We seek, among 10 crystals of space group P-6m2, a crystal with a maximum zone-centre phonon frequency without LO shift of 205.4 cm⁻¹ to within 10.0 cm⁻¹. Each candidate is calculated in turn with PET-OMat-S+D3(BJ), using UPET.

For guidance we have the mean atomic mass of each candidate, which is known in advance and given in the following table.

```
candidate  mean atomic mass (u)
WMo3S8                     60.7
InTe                      121.2
MoTeSe                    100.8
CsZnSb                    106.7
InSe                       96.9
GaInSeS                    73.9
CsZnP                      76.4
GaTe                       98.7
B6PN5                      13.8
WMoSe4                     99.3
```

Earlier results for crystals of space group P-6m2 show that those with a higher mean atomic mass mostly have a lower maximum zone-centre phonon frequency without LO shift. This guides the choice among the candidates. A first calculation, for CsZnP, gives 308.3 cm⁻¹. As the last result is too high, we move to InSe, whose mean atomic mass is higher at 96.9 u, and obtain 220.9 cm⁻¹. On a linear estimate from the last two results, the target corresponds to a mean atomic mass of roughly 100.5 u. The closest remaining candidate is MoTeSe, at 100.8 u, which yields 337.1 cm⁻¹. The result for MoTeSe has moved away from the target, against the rule of thumb, so the mean atomic mass cannot be all that counts. The search nevertheless goes on. As the last result is too high, we move to CsZnSb, whose mean atomic mass is higher at 106.7 u, and obtain 195.4 cm⁻¹. This meets the target 205.4 cm⁻¹ within the tolerance, and the search among the crystals concludes after four runs.